Calculations with GFN1-xTB in tblite are used to find the shear strain between [0001] and [1-100] that brings the band gap of SiC (R3m) to 2.05 eV, within 0.01 eV. All structures used here had first been relaxed with LDA. Calculations can be done at 0, +1.2, +2.4 and +3.6 % and at no other setting.

The first value, obtained at 0 %, is 2.10 eV. A value that is too high at the outermost setting leaves a single direction open. The search therefore continues with +2.4 % and obtains 2.00 eV.

A straight line through the two latest results crosses the target near +1.2 %. The closest available setting is +1.2 %, and it yields 2.05 eV. The result lies close enough to 2.05 eV, so the search stops after three runs.